At what strain along [100] under uniaxial stress is the mean nearest-neighbour distance of In5As4P (I-4) equal to 2.563 Å, within 0.001 Å? LDA calculations in Quantum ESPRESSO 7.5 give the answer. The available settings are -3, -2, -1 and 0 %, and no others can be run.

First run: -1 %, result 2.566 Å. The value so far is too high. Since stretching a crystal usually moves its atoms apart, the next setting is -3 %. It gives 2.560 Å.

By a straight line through the last two points, the target lies at about -2.0 %. -2 % is the nearest setting and gives 2.563 Å. That result is close enough to 2.563 Å. The search stops after three runs.

For reference, the runs above are listed here in the order they were done.

```
strain (%)  mean nearest-neighbour distance (Å)
-1                                        2.566
-3                                        2.560
-2                                        2.563
```